At what pressure does the density of TaAlO4 (Cmmm) come to 7.548 g/cm³, within 0.010 g/cm³? This is answered by calculations with PBEsol, carried out in VASP. The settings covered by the runs are 0, 3, 6 and 9 GPa. No other settings can be checked with this data.

At 6 GPa, the first calculation gives 7.456 g/cm³. The current value is too low, and pressure raises the density. The search therefore moves to 9 GPa, which gives 7.542 g/cm³. That lies close enough to the target of 7.548 g/cm³, so no further runs are needed.